The task is to find the biaxial strain in the (001) plane at which TiSiC2 (Cm) has a strain normal to the plane of -0.657 %, to within 0.100 %. I use PET-OMat-S in UPET for the runs. Calculations can be run at -1.6, -0.8, +0.8 and +1.6 %, but not at values in between or beyond these.

The first run, at -0.8 %, gives 0.626 %. So far the result has been too high. A crystal that is stretched in a plane usually gets thinner across it, which is why I chose +1.6 % for the next run. The result was -1.218 %. The straight line through the last two results crosses the target at about +0.87 %. At the nearest setting, +0.8 %, I get -0.612 %. That is within the tolerance, so the search stops here.